We want to find the biaxial strain in the (100) plane that brings the volume per atom of Ir3RuO8 (Immm) to 10.447 Å³, with a tolerance of 0.030 Å³, using PBEsol calculations in VASP. Only the settings -3, -2, -1 and 0 % are open to calculation, so the search proceeds over this list alone.

Starting at -3 %, we find 10.100 Å³. At this stage the value is too low. It is known that stretching a crystal usually gives it more volume, and so the setting -2 % should bring the value closer to the target. The run gives 10.244 Å³.

A linear estimate from the last two points puts the target at roughly -0.6 %, so the next run is at -1 %, the nearest setting we can use. It yields 10.387 Å³. The last step went the right way but not far enough, so we continue further to 0 %. This gives 10.528 Å³. Both neighbouring settings, -1 % and 0 %, miss the target of 10.447 Å³, one from each side, and neither comes within the tolerance. We therefore take the closer, -1 %, with 10.387 Å³. A linear estimate between the two results suggests that the target would be met at about -0.6 %, a setting not among those available.